The question is which of 10 crystals of two elements has a band gap of 2.4 eV, within 0.2 eV. It is answered by calculating the band gap of the candidates one by one, with HSEsol in VASP. A different method, PBE, had been used to relax the crystal structures before these calculations were made.

Each candidate has a known mean atomic mass, and these values are listed in the following table.

```
candidate    structure  mean atomic mass (u)
In2S3             R-3c                  65.2
BaTe         rock salt                 132.5
HgF2          fluorite                  79.5
CdS        zinc blende                  72.2
CuCl          wurtzite                  49.5
SnTe         rock salt                 123.2
BiSb            P2_1/m                 165.4
SiO2          P4_2/mnm                  20.0
TiO2              Pbcn                  26.6
PdS2              Pa-3                  56.8
```

From earlier results it is known that, for crystals of two elements, the band gap is mostly smaller when the mean atomic mass is higher. This rule, which is limited to crystals of two elements, is followed here.

The search is started with PdS2. Its band gap comes out as 0.0 eV. The value is too low. The next candidate is therefore SiO2, whose mean atomic mass of 20.0 u is lower, and 7.1 eV is found for it. From the last two results, a straight line suggests a mean atomic mass of about 44.4 u. The candidate closest to this is CuCl, with 49.5 u, and a value of 2.3 eV is found. Since the result is close enough to the target, 2.4 eV, this crystal is taken as the answer.